# Selecting from aluminium-doped crystals by maximum gap near the Fermi level

Calculations with PBEsol in VASP are used to search 10 aluminium-doped crystals. The target is a maximum gap near the Fermi level of 2.8 eV, with a tolerance of 0.1 eV. One candidate is calculated at a time.

Each candidate's distance to the site's neighbours is available from earlier calculations. These values appear in the table that follows.

```
candidate   crystal structure                                                               defect  mean distance to neighbours (Å)
Zn3SeS2                  Imm2                                           Al-doped, cell of 30 atoms                             2.35
ZnBeO2                  I-42d                                           Al-doped, cell of 32 atoms                             1.83
MgZn2CdS4                P3m1                                           Al-doped, cell of 32 atoms                             2.29
SiGe5N8                  R-3m                                           Al-doped, cell of 28 atoms                             1.90
Li2SiO3                Cmc2_1                                           Al-doped, cell of 36 atoms                             1.76
Ga3SbAsP                 Imm2                                           Al-doped, cell of 30 atoms                             2.51
LiC                      Immm                                           Al-doped, cell of 32 atoms                             1.86
TiO2                 I4_1/amd  Al-doped, +2.4% biaxial strain in the (001) plane, cell of 24 atoms                             1.76
BN                zinc blende                                           Al-doped, cell of 54 atoms                             1.75
Si2Ge3SnN8                R3m                                           Al-doped, cell of 28 atoms                             2.01
```

Earlier results suggest a rule that holds for aluminium-doped crystals. Where the distance to the site's neighbours is larger, the maximum gap near the Fermi level is mostly smaller. We follow this rule in choosing candidates.

1. The search starts with Al-doped MgZn2CdS4, which gives 1.9 eV.
2. Too low. We move to a smaller distance to the site's neighbours and select Al-doped Si2Ge3SnN8, with 2.01 Å. There the value is 2.0 eV.
3. The value is too low. A smaller distance to the site's neighbours is called for, so Al-doped LiC comes next (1.86 Å). The result is 0.8 eV.
4. The result for Al-doped LiC moved away from the target, against the rule of thumb. The distance to the site's neighbours is not all that counts. The search continues. To bring the value up, we go to a crystal with a smaller distance to the site's neighbours: Al-doped BN, at 1.75 Å. This gives 4.1 eV.
5. Too high. We move to a larger distance to the site's neighbours and select Al-doped ZnBeO2, with 1.83 Å. There the value is 2.8 eV.

This crystal meets the requirement, and the search ends.